**Longitudinal speed of sound of SrTe (rock salt) as a function of share of Sr replaced by Pb**

Using PBEsol in VASP, I searched for the share of Sr replaced by Pb at which SrTe (rock salt) has a longitudinal speed of sound of 3.631 km/s, within 0.020 km/s. The answer has to come from runs at 0, 25, 50, 75 and 100 %, as I cannot run at any other setting.

My first run was at 100 %, and the result is 3.124 km/s. At the extreme setting used first, the result was too low. I therefore turned to the remaining side and ran 50 %, which gives 3.221 km/s.

Not yet far enough, though in the right direction. At 25 % the result is 3.380 km/s. Since the step went the right way but stopped short, I continued to 0 %, which gives 3.622 km/s. This is within the tolerance, so I ended the search here.